## Picking out one of the crystals of space group Pm that contain germanium by its estimated Vickers hardness

Here 12 crystals of space group Pm that contain germanium are screened for an estimated Vickers hardness of 9.0 GPa, with a tolerance of 0.3 GPa, by calculating one candidate after the other with PBEsol in the unnamed plane-wave code. From earlier calculations, the formation energy of each candidate is already known:

| candidate | formation energy (eV/atom) |
|---|---|
| SiGeSnN4 | -0.286 |
| SiGe3Sn2N8 | -0.103 |
| SiGe4SnN8 | -0.204 |
| Si4GeSnN8 | -0.737 |
| Si7Ge | 0.014 |
| Si2GeN4 | -0.853 |
| Ge5SnN8 | -0.055 |
| Ge2SnN4 | 0.041 |
| Si2Ge3SnN8 | -0.392 |
| Si3Ge2SnN8 | -0.537 |
| Si7GeC8 | -0.188 |
| SiGeSn4N8 | -0.018 |

In earlier results for crystals of space group Pm that contain germanium, those with a higher formation energy have mostly had a lower estimated Vickers hardness, and this guides the choice here.

The first candidate is Si3Ge2SnN8, and its estimated Vickers hardness comes out at 11.6 GPa. The result is too high, so a crystal whose formation energy is higher comes next. That is Si2Ge3SnN8 (-0.392 eV/atom), which gives 10.6 GPa. The last two results, joined by a straight line, suggest a formation energy of about -0.160 eV/atom. That makes Si7GeC8 the next choice, with -0.188 eV/atom, and it returns 27.3 GPa. The result for Si7GeC8 moved away from the target, against the rule of thumb, so the formation energy is evidently not all that matters. The search continues regardless. As the result lies above the target, the search continues with Ge2SnN4, where the formation energy is higher at 0.041 eV/atom, and obtains 8.5 GPa. From a straight line through the last two points, the target should lie at a formation energy of around 0.035 eV/atom. Si7Ge, at 0.014 eV/atom, is the closest of those left and gives 9.0 GPa. That matches the target of 9.0 GPa, and the search ends after five runs.